Crystals of space group Fm-3m that contain oxygen: search for a given density

To find which of 14 crystals of space group Fm-3m that contain oxygen reaches a density of 7.42 g/cm³ within 0.10 g/cm³, we ran LDA calculations in VASP 6.6.1, one candidate at a time. The table below gives the known mean atomic mass of each candidate.

| candidate | mean atomic mass (u) |
|---|---|
| Sr2LaTiO6 | 45.8 |
| La2AlFeO6 | 45.7 |
| RbKW2O6 | 58.8 |
| LuTaGe2O6 | 59.7 |
| BaTi2PbO6 | 53.6 |
| Ba2ZrPdO6 | 56.8 |
| Ba2MgWO6 | 57.9 |
| Sr2TiSnO6 | 43.8 |
| YTaGe2O6 | 51.1 |
| Mg2HfTiO6 | 37.1 |
| Ba2ScNbO6 | 50.9 |
| Ba2TaAsO6 | 62.7 |
| BaSrNb2O6 | 50.7 |
| Ba2ZrTaO6 | 64.3 |

We used a trend from earlier results for crystals of space group Fm-3m that contain oxygen: those with a higher mean atomic mass mostly have a higher density.

The search began with Ba2ScNbO6. Its density was 6.25 g/cm³.

This was too low, so a crystal with a higher mean atomic mass came next: LuTaGe2O6, whose mean atomic mass is 59.7 u. It gave 7.53 g/cm³.

Following a straight line through the last two points, we aimed for a mean atomic mass of about 58.9 u. The nearest remaining crystal, RbKW2O6 at 58.8 u, gave 8.12 g/cm³.

For RbKW2O6, the value moved away from the target, which showed that the mean atomic mass was not the only factor. We carried on with the search. Since the result was too high, we chose YTaGe2O6, with a lower mean atomic mass (51.1 u). Its result was 6.20 g/cm³.

A linear estimate gave about 56.0 u for the mean atomic mass. The closest candidate left was Ba2ZrPdO6, with 56.8 u, and it came out at 7.19 g/cm³.

Joining the last two results by a straight line gave a mean atomic mass of about 58.1 u. We took Ba2MgWO6, the nearest remaining candidate at 57.9 u, and got 7.52 g/cm³.

This crystal met 7.42 g/cm³, which ended the search after six runs.